### A target bulk modulus among crystals that contain aluminium

Among 11 crystals that contain aluminium, I looked for one with a bulk modulus of 100.0 GPa, give or take 5.0 GPa. Each candidate was calculated separately with PBE in the unnamed code. These are the volume per atom values from earlier calculations, one per candidate:

| candidate | volume per atom (Å³) |
|---|---|
| ScAlGa6O12 (P1) | 11.1 |
| AlCo2O4 (spinel) | 10.0 |
| AlFe3Co4 (Im-3m) | 11.6 |
| Ti2AlGa (Pmmm) | 16.0 |
| YAl5N6 (C2/m) | 9.6 |
| Al2AsP (Cm) | 22.1 |
| TiAlAg (P3m1) | 16.9 |
| Al2In3P5 (R3m) | 24.1 |
| AlGaIn2Se6 (R3) | 24.1 |
| Al6AsP5 (P31m) | 21.3 |
| Al3GaIn2Sb6 (P3m1) | 32.2 |

Earlier results for crystals that contain aluminium show that a larger volume per atom mostly goes with a lower bulk modulus, so that's a useful guide for picking the next candidate.

1. First up: Ti2AlGa, with a bulk modulus of 115.8 GPa.
2. Too high. Moving to a larger volume per atom, the next candidate is Al6AsP5 (21.3 Å³), which gives 79.9 GPa.
3. The linear estimate from the last two results is a volume per atom of about 18.3 Å³. TiAlAg comes closest among those left, with 16.9 Å³, and gives 99.8 GPa.

This one meets the target of 100.0 GPa, so the search ends here after three runs.